## Locating the biaxial strain in the (0001) plane that yields a desired minimum direct gap for LiAlO2 (R-3m)

We determine the biaxial strain in the (0001) plane at which LiAlO2 (R-3m) attains a minimum direct gap of 5.844 eV to within 0.050 eV, using PBEsol in VASP 6.6.1. Only the settings -2.4, -1.2, 0, +1.2 and +2.4 % are admissible for the calculations.

The first run, at -1.2 %, gives 6.720 eV.

The value is too high. To learn which way to move, a second run at +1.2 % is made, giving 6.188 eV.

A straight line through the last two runs reaches the target at about +2.8 %. The nearest available setting, +2.4 %, gives 5.841 eV.

After three runs, +2.4 % satisfies the target with a value of 5.841 eV.